Results of the mean nearest-neighbour distance search over crystals of space group Ama2

The question was which of 11 crystals of space group Ama2 has a mean nearest-neighbour distance of 2.3474 Å, within 0.0100 Å. I calculated the mean nearest-neighbour distance one candidate at a time with PBEsol in GPAW.

The table gives the mean atomic mass, known beforehand, for each candidate.

```json
[
  {"candidate": "AgGaS2", "mean atomic mass (u)": 60.4},
  {"candidate": "NbVN2", "mean atomic mass (u)": 43.0},
  {"candidate": "CuGeP2", "mean atomic mass (u)": 49.5},
  {"candidate": "TaTlCu2S4", "mean atomic mass (u)": 80.1},
  {"candidate": "Ag2AuSn", "mean atomic mass (u)": 132.9},
  {"candidate": "Cu2AuSn", "mean atomic mass (u)": 110.7},
  {"candidate": "ZnIn2S4", "mean atomic mass (u)": 60.5},
  {"candidate": "ZnCu2GeSe4", "mean atomic mass (u)": 72.6},
  {"candidate": "Mn2FeGe", "mean atomic mass (u)": 59.6},
  {"candidate": "GaInCdS4", "mean atomic mass (u)": 60.7},
  {"candidate": "Ag2GePbS4", "mean atomic mass (u)": 78.0}
]
```

To choose, I relied on what earlier results show for crystals of space group Ama2: where the mean atomic mass is higher, the mean nearest-neighbour distance is mostly larger too. I started with NbVN2, which gave 2.1015 Å. With the result too low, ZnCu2GeSe4 came next because of its higher mean atomic mass (72.6 u). It gave 2.3870 Å. The last two results, joined by a straight line, point to a mean atomic mass of about 68.5 u. Among those left, GaInCdS4 is closest with 60.7 u. Its result was 2.3436 Å. That puts it within the tolerance, so I stopped the search with this crystal.